Adjusting pressure to reach a chosen density in Ta2CrN3 (P-62m)

This workflow looks for the pressure that brings the density of Ta2CrN3 (P-62m) to 12.04 g/cm³, allowing a deviation of 0.02 g/cm³, and answers the question with PET-OMat-S calculations in UPET. No runs can be made between the listed settings, which are 0, 3, 6, 9 and 12 GPa.

The initial run is made at 12 GPa and returns 12.16 g/cm³.

The value obtained so far is too high. Because pressure raises the density, the search moves to 9 GPa, which gives 12.05 g/cm³. This meets the target within the allowed tolerance, and the search ends with two runs in total.